Which of 16 single layers has an effective hole mass of 0.85 mₑ, within 0.07 mₑ? We calculate the effective hole mass one candidate at a time with PBE in SIESTA.

From earlier calculations we already know the minimum direct gap of each candidate:

<table>
<tr><th>candidate</th><th>minimum direct gap (eV)</th></tr>
<tr><td>PbBi2Te4</td><td>1.4</td></tr>
<tr><td>GaSBr</td><td>1.6</td></tr>
<tr><td>YCl3</td><td>5.0</td></tr>
<tr><td>Sn4SeS7</td><td>1.4</td></tr>
<tr><td>Ge4SeS7</td><td>0.6</td></tr>
<tr><td>SnSeS</td><td>1.4</td></tr>
<tr><td>ScSbTeSe2</td><td>1.4</td></tr>
<tr><td>Zr3TiS8</td><td>0.7</td></tr>
<tr><td>HfSeS</td><td>1.6</td></tr>
<tr><td>BiSbTeSe2</td><td>1.2</td></tr>
<tr><td>Zr3HfS8</td><td>1.2</td></tr>
<tr><td>Hf4SeS7</td><td>1.1</td></tr>
<tr><td>PbCl2</td><td>3.6</td></tr>
<tr><td>BiSBr</td><td>1.9</td></tr>
<tr><td>Hf3Se2S4</td><td>1.1</td></tr>
<tr><td>MoTeSe</td><td>1.2</td></tr>
</table>

Earlier results give us a hint for single layers. Those whose minimum direct gap is larger mostly have an effective hole mass that is larger, so we pick candidates with that in mind. The search begins with Hf3Se2S4, which gives 0.22 mₑ. That is too low, so the next candidate should have a larger minimum direct gap: BiSBr, with 1.9 eV. It gives 0.86 mₑ. That lies close enough to 0.85 mₑ, so this is the crystal the search was meant to find.